We set out to find which thickness of a hydrogen-capped film with (110) faces gives SiC (zinc blende) an ionisation energy of 5.248 eV, within 0.005 eV, by calculating with r2SCAN in VASP. The choice is limited, as the calculations can be carried out only at 6.2, 9.2, 12.3 and 15.4 Å.

A first calculation at 15.4 Å comes out at 5.238 eV.

The search began at an extreme setting, and the result came out too low. That leaves settings on one side only. Trying 9.2 Å next gives 5.273 eV.

The target lies between the results at 9.2 Å and 15.4 Å, so the next run is at 12.3 Å, between the two. It gives 5.250 eV.

That lies within the tolerance, and no further runs are needed.